Which of 8 crystals that contain platinum reaches a net spin moment per atom of 1.12 μB within 0.04 μB? I address this with OFR2 calculations in VASP, one candidate after another. The mean nearest-neighbour distance of each candidate is known from earlier calculations and is listed in the table below.

```
candidate           mean nearest-neighbour distance (Å)
FePt3 (P4/mmm)                                     2.73
MnPt2Sn (Heusler)                                  2.76
CoPt7 (Fm-3m)                                      2.75
VPt (CsCl type)                                    2.68
GdMg2Pt9 (R-3m)                                    2.73
Co7Pt (Fm-3m)                                      2.50
CoPt (P4/mmm)                                      2.63
Fe3Pt (Cu3Au type)                                 2.61
```

I guide the selection by a trend seen in earlier results for crystals that contain platinum: a larger mean nearest-neighbour distance mostly comes with a smaller net spin moment per atom. I start with GdMg2Pt9, whose net spin moment per atom comes out as 0.58 μB. Since the value is too low, the next candidate should have a smaller mean nearest-neighbour distance. I take VPt (2.68 Å), which yields 1.13 μB. This crystal matches the target of 1.12 μB within the tolerance, so it is the one I was looking for. The search took two runs.